### Candidates for a given Debye temperature among crystals that contain bismuth

The question addressed is which of 15 crystals that contain bismuth has a Debye temperature of 187.6 K, within 10.0 K. The Debye temperature is calculated one candidate at a time with PET-OMat-S in UPET.

The table below lists the known mean atomic mass of each candidate.

| candidate | mean atomic mass (u) |
|---|---|
| Ga2In2BiAs3 (P3m1) | 100.4 |
| TlBiTe2 (R-3m) | 167.1 |
| Ga3BiSbP (P3m1) | 95.1 |
| NaBiSeS (R3m) | 85.8 |
| PtBi (CsCl type) | 202.0 |
| AlFeBi2O6 (R3) | 59.7 |
| InSnBi (I4mm) | 147.5 |
| CuAuSnBi (P3m1) | 147.1 |
| NiCuSnBi (Pmm2) | 112.5 |
| VFeBi (half-Heusler) | 105.3 |
| ScBiN2 (C2/m) | 70.5 |
| LaTiBi2O6 (R3) | 70.1 |
| Cd2Ge2Bi2AsP (C2) | 111.7 |
| Al3Ga3BiAs5 (P3m1) | 72.8 |
| Al3In2Bi5 (R3m) | 135.5 |

Among crystals that contain bismuth, a higher mean atomic mass has mostly been found together with a lower Debye temperature in earlier results. The choice of the next candidate is guided by this. A first calculation was made for NaBiSeS, giving 225.0 K. Since the result was too high, Ga2In2BiAs3 was chosen next for its higher mean atomic mass of 100.4 u. A value of 190.3 K was obtained. With this result, the crystal sought is identified, and the search is stopped.